# Formation energy across crystals of space group P2/m: finding a match to the target

Here 14 crystals of space group P2/m are screened for a formation energy of -0.56 eV/atom, with a tolerance of 0.07 eV/atom, by calculating one candidate after the other with PBEsol in VASP 6.6.1.

For each candidate, the mean nearest-neighbour distance is known from previous calculations and is shown below.

| candidate | mean nearest-neighbour distance (Å) |
|---|---|
| GaInAg2O4 | 2.0406 |
| TiTa2VSi4 | 2.4784 |
| Mn3Co2Ni4Pt3 | 2.5509 |
| AlCuSO | 2.0259 |
| Ge3TeSe2 | 2.8150 |
| ZrHf2C3 | 2.3088 |
| Sc2AlInN4 | 2.1750 |
| NaMgHI2 | 2.6350 |
| InAg7O4 | 2.0819 |
| HfTi2VO8 | 1.9520 |
| WGe2SnO8 | 1.9186 |
| Al2CoCu | 2.5124 |
| YSc4AlN6 | 2.2092 |
| Al6NiCu4Ru | 2.4806 |

The choice of candidates is guided by earlier results for crystals of space group P2/m, in which a larger mean nearest-neighbour distance has mostly gone together with a higher formation energy.

YSc4AlN6 was calculated first and gives a formation energy of -1.82 eV/atom.

Being too low, this calls for a candidate with a mean nearest-neighbour distance that is larger. Mn3Co2Ni4Pt3, at 2.5509 Å, gives -0.05 eV/atom.

Drawing a straight line through the two most recent results suggests a mean nearest-neighbour distance near 2.4524 Å, so the next candidate is TiTa2VSi4, with 2.4784 Å, which yields -0.18 eV/atom.

A linear estimate from the last two results points to a mean nearest-neighbour distance of roughly 2.2665 Å. The nearest remaining crystal is ZrHf2C3 (2.3088 Å), and its result is -1.00 eV/atom.

Unfortunately this one ends without a hit. Every result so far, read together with the rule that steered the search, points to a mean nearest-neighbour distance between 2.3088 Å and 2.4784 Å, and none of the candidates we haven't tried yet lies in that range. For the record, TiTa2VSi4 came closest to -0.56 eV/atom with -0.18 eV/atom.